### Tuning the density of SrBiNO2 (I4/mcm) through the pressure

For SrBiNO2 (I4/mcm), where does the density hit 7.999 g/cm³, to within 0.020 g/cm³, as we vary the pressure? We find out with PBEsol in VASP 6.6.1. What we have to work with is a fixed set of settings, namely 0, 2.5, 5 and 7.5 GPa.

The first run is at 0 GPa, and it comes out at 7.654 g/cm³.

What we have so far is too low. Physics helps here: pressure raises the density. Following that, the next setting is 5 GPa, and it gives 7.990 g/cm³. So 5 GPa is the setting we were after, with 7.990 g/cm³ against a target of 7.999 g/cm³. That took two runs.